### Finding a crystal with a set band gap among crystals of three elements

Here the question was which of 13 crystals of three elements reaches a band gap of 3.775 eV, to within 0.100 eV. The candidates were done one after another with HSE06@PBE in GPAW. For the crystal structures, a relaxation with another method, r2SCAN, was done first. What we did know from the start is the mean atomic mass of each crystal:

| candidate | mean atomic mass (u) |
|---|---|
| SrMoS4 (I4_1/a) | 51.97 |
| CaZn3O4 (Amm2) | 37.53 |
| YNbO4 (P-4m2) | 40.97 |
| Cs2SnAs2 (Ibam) | 106.87 |
| Cd3HgS4 (P3m1) | 83.26 |
| LiHS (Pmc2_1) | 13.34 |
| Al2BAs3 (P3m1) | 48.26 |
| GaAlN2 (P-4m2) | 31.18 |
| RbPbCl3 (cubic perovskite) | 79.80 |
| Ca3SnSe4 (Pmmm) | 69.35 |
| HfSn5N8 (I-4) | 63.15 |
| Ca3ZnF8 (Pm-3m) | 28.13 |
| Rb2PdCl6 (Fm-3m) | 54.45 |

Earlier results for crystals of three elements show that those with a higher mean atomic mass mostly have a smaller band gap. That gives a sensible way to choose which candidate to try. I started with Cs2SnAs2, which gives 1.489 eV. Too low, so the next choice is a crystal whose mean atomic mass is lower. That is RbPbCl3, at 79.80 u, and it comes out at 2.622 eV. A straight line through the last two results puts the target at a mean atomic mass of about 52.25 u. Of the crystals left, SrMoS4 comes nearest (51.97 u), and it gives 1.777 eV. This time the rule of thumb failed: SrMoS4 ended up further from the target. Clearly there is more to it than the mean atomic mass, but the search continues. Since the value falls short, the next candidate is Ca3ZnF8, whose mean atomic mass of 28.13 u is lower. The result is 7.439 eV. The last two results, joined by a straight line, reach the target at a mean atomic mass near 43.56 u. YNbO4 is the nearest remaining candidate, at 40.97 u, and comes out at 3.793 eV. This is close enough to the target of 3.775 eV, so the search ends here, after five runs.